### Search over strain along [1-100] under uniaxial stress for a chosen minimum direct gap of LaAlO3 (R-3c)

The aim was to find the strain along [1-100] under uniaxial stress at which the minimum direct gap of LaAlO3 (R-3c) reached 3.642 eV, within 0.020 eV. Calculations with LDA in FLEUR were used. Runs were possible only at 0, +0.8, +1.6 and +2.4 %.

The search started at 0 %, which gave 3.919 eV.

An initial value above the target, obtained at the limit of the range, left settings on only one side to try. Next was +0.8 %: 3.631 eV. This was close enough to 3.642 eV to end the search. In total it took two runs.